The question is at which strain along [001] under uniaxial stress the mean nearest-neighbour distance of Co2MoB4 (Immm) comes to 1.900 Å, within 0.001 Å. The runs use LDA in CP2K. The choice of setting is limited to -3, -2, -1 and 0 %.

First run at 0 %. Result: 1.907 Å.

The value so far is too high. Since stretching a crystal usually moves its atoms apart, the next setting is -1 %. It gives 1.900 Å. The result is close enough to the target. No further run is needed.